We sought the share of Zn replaced by Cd at which the Young's modulus of Zn4TeSe2S (P-42m) reaches 74 GPa within 1 GPa, using Stillinger-Weber calculations in LAMMPS 22 Jul 2025. Calculations are available only at the following settings: 25, 50, 75 and 100 %.

We began at 50 %, which yields 80 GPa. The result is too high. Because one run does not reveal the trend, a further calculation at 25 % was carried out, giving 83 GPa. A straight line through the last two runs reaches the target at about 100 %. The nearest available setting, 100 %, gives 74 GPa. With the target of 74 GPa reproduced within the tolerance, the search is complete.